Finding the shear strain between [001] and [110] that gives MgSe (zinc blende) its wanted band gap

Which shear strain between [001] and [110] gives MgSe (zinc blende) a band gap of 3.569 eV, within 0.006 eV, is the question here, and calculations with HSE06 in the unnamed code settle it. Runs are available at 0, +1.12, +2.25 and +3.38 % and at no other settings.

We begin at 0 % and obtain 3.604 eV. With the first run at the edge of the range and its value too high, every remaining candidate lies on one side. The search turns to +2.25 % and obtains 3.529 eV.

From the last two runs, a linear estimate gives about +1.1 %. The nearest setting we can use is +1.12 %, which yields 3.568 eV. With this result inside the tolerance, the search concludes.